The question is at which pressure the density of InN (zinc blende) reaches 7.137 g/cm³, within 0.030 g/cm³. I answered it with HSE06 calculations in VASP. The settings available are 0, 5, 10 and 15 GPa. No other values can be run.

The first run, at 0 GPa, gives 6.906 g/cm³. At this point the result is too low. The physics helps here: pressure raises the density. So 5 GPa is the sensible next step, and it returns 7.135 g/cm³. So 5 GPa does it, with 7.135 g/cm³. That took two runs in total.